Calculations with PW91, performed in PySCF 2.15.1, were used to establish at which biaxial strain in the (001) plane the band gap of GaAl3N4 (Pm) came to 3.3 eV within a tolerance of 0.1 eV. Structural relaxation had been carried out separately, with PBEsol, prior to these calculations. Only the settings 0, +0.75, +1.5 and +2.25 % were accessible to the calculations.

A first calculation was carried out at 0 % and gave 3.7 eV.
Because the opening run sat at an extreme of the range and its result exceeded the target, the search continued from the one side left open. Setting +0.75 % was tried next and yielded 3.6 eV.
The last step had gone in the right direction but not far enough, so the next run was made further on, at +2.25 %. It gave 3.3 eV.
The value was within the tolerance, so the search concluded after three runs.